Using UPET and PET-MAD-S 1.6, we search for the biaxial strain in the (001) plane at which HfTi2CN2 (I4mm) reaches a density of 7.92 g/cm³ within 0.03 g/cm³. Calculations are available only at the following settings: -2.4, -1.2, 0, +1.2 and +2.4 %.

We begin at 0 % and obtain 8.22 g/cm³. So far the result is too high. We know that stretching a crystal usually lowers its density. Following that, the next run uses +1.2 % and yields 8.07 g/cm³. Fitting a straight line to the last two results puts the target at roughly +2.4 %. Running at +2.4 %, the nearest setting, gives 7.91 g/cm³. We have reached the target of 7.92 g/cm³ within the tolerance, so we stop.